## The biaxial strain in the (0001) plane at which SiSn (P-6m2) has the wanted mean nearest-neighbour distance

Goal: find the biaxial strain in the (0001) plane at which SiSn (P-6m2) has a mean nearest-neighbour distance of 2.4806 Å (±0.0010 Å). All runs used PBEsol in Quantum ESPRESSO 7.5. Runs are only available at 0, +0.75, +1.5 and +2.25 %.

A first run at 0 % gives 2.4778 Å.

Since stretching a crystal usually moves its atoms apart and the value so far is too low, +0.75 % is the next setting to try. It gives 2.4852 Å. No setting reaches 2.4806 Å within the tolerance. 0 % and +0.75 % are neighbours and bracket it, but both miss. The closest is 0 % with 2.4778 Å, and a straight line between the two results crosses 2.4806 Å at about +0.28 %.